### The minimum direct gap of crystals that contain tin: a screening for a target value

Out of 12 crystals that contain tin, one is sought whose minimum direct gap equals 1.54 eV within 0.06 eV. The minimum direct gap is computed candidate by candidate with LDA in GPAW. The crystal structures were relaxed beforehand with PBE+D3(BJ).

The table below lists the candidates together with their mean atomic mass, which is already known.

| candidate | mean atomic mass (u) |
|---|---|
| MgZnSn2O4 (P4mm) | 48.9 |
| MgSn5O6 (P4mm) | 59.5 |
| CdSn5O6 (P4mm) | 66.8 |
| CdSnBr6 (R3) | 88.8 |
| Ca2CdSnF8 (P4mm) | 38.6 |
| ZnSnTeSe (R3m) | 97.7 |
| HfSn3Se6S2 (P3m1) | 89.4 |
| ZnSnO2 (Imma) | 54.0 |
| Sn5Se2S8 (P-3m1) | 67.2 |
| Hf3SnS8 (P-3m1) | 75.9 |
| ZrSnCl8 (P2) | 49.4 |
| PtSnS4 (C2/m) | 73.7 |

For crystals that contain tin, the minimum direct gap has mostly decreased as the mean atomic mass increased in earlier results. The choice of the next candidate follows this pattern.

1. The first candidate is ZnSnTeSe. Its minimum direct gap comes out as 0.71 eV.
2. The value falls short of the target, so the search moves to a lower mean atomic mass. The next candidate, PtSnS4, has 73.7 u. It yields 1.14 eV.
3. A linear estimate from the last two results places the target near a mean atomic mass of 51.4 u. The closest remaining candidate is ZrSnCl8, at 49.4 u. Its result is 2.23 eV.
4. A straight line through the last two results puts the target at a mean atomic mass of about 64.8 u. Of the remaining candidates, CdSn5O6 comes nearest, with 66.8 u. It gives 1.03 eV.
5. Drawing a straight line through the two latest results gives a mean atomic mass of roughly 59.4 u. Among those left, MgSn5O6 lies nearest, at 59.5 u. It yields 1.45 eV.
6. The last two results define a straight line that meets the target at a mean atomic mass near 57.9 u. The candidate ZnSnO2, with 54.0 u, comes closest. The calculation gives 1.59 eV.

This crystal meets the target of 1.54 eV within the tolerance. Six runs were needed in total.